To find which of 14 crystals of two elements has a band gap of 4.1 eV within 0.2 eV, candidates are calculated one at a time with PBEsol in FLEUR. The geometries come from an earlier relaxation with HSE06.

The candidates and their known mean atomic mass are as follows:

```
candidate	mean atomic mass (u)
MgO2 (Pa-3)	18.8
GaN (rock salt)	41.9
RuSi (P2_13)	64.6
ZnS (P6_3mc)	48.7
TiO2 (rutile)	26.6
WO3 (P6/mmm)	58.0
K2O (antifluorite)	31.4
PbS (rock salt)	119.6
Y2O3 (P-3m1)	45.2
Cu3P (ReO3 type)	55.4
CdSe (zinc blende)	95.7
Li2O (Pnma)	10.0
PbTe (rock salt)	167.4
SiO2 (I4_1/amd)	20.0
```

Among crystals of two elements, a higher mean atomic mass has mostly gone with a smaller band gap in earlier results, and the search uses this as a guide.

1. First, TiO2 is calculated. Its band gap is 1.9 eV.
2. That is too low, so a crystal with a lower mean atomic mass comes next: Li2O, whose mean atomic mass is 10.0 u. It gives 5.7 eV.
3. A linear estimate places the target at a mean atomic mass of about 17.0 u. The nearest candidate still available is MgO2, with 18.8 u, and its result is 4.1 eV.

That matches the target of 4.1 eV, and the search stops with this crystal.